# Search over shear strain between [0001] and [11-20] for a target minimum direct gap of AlPO4 (P3_221)

Which shear strain between [0001] and [11-20] gives AlPO4 (P3_221) a minimum direct gap of 5.857 eV within 0.005 eV? Calculations with revPBE in SIESTA answer this. Before these calculations, the structures were relaxed with PBE. Calculations are available only at 0, +2.25, +4.5 and +6.75 %.

Starting from 0 % gives 5.869 eV. Too high a value from the first run, made at the outermost setting, leaves one side to search. Running +4.5 % next yields 5.812 eV. The results at 0 % and +4.5 % bracket the target. A run at +2.25 %, in between, yields 5.856 eV. This is within the tolerance, so the search ends after three runs.